**Adjusting the biaxial strain in the (0001) plane to obtain a chosen band gap for MgCdSiGeO6 (R3)**

To find out at which biaxial strain in the (0001) plane the band gap of MgCdSiGeO6 (R3) equals 4.904 eV to within 0.020 eV, a series of GLLB-SC calculations was run in GPAW 26.7.0. Before these calculations, the structures of the crystals had been relaxed with a different method, PBE. Only the settings 0, +0.75, +1.5 and +2.25 % were available for the runs.

At +1.5 %, the first calculation gives 4.771 eV. Because the value is too low and the direction is not yet known, the next run was made at +2.25 %, and it gives 4.628 eV. Drawing a straight line through the last two results, the target would be reached at about +0.80 %. The closest setting available is +0.75 %, and it gives 4.910 eV. This meets the target of 4.904 eV within the tolerance, which brought the search to an end.

The table below lists all of the runs described above, in the order in which they were carried out.

```
strain (%)  band gap (eV)
1.5                 4.771
2.25                4.628
0.75                4.910
```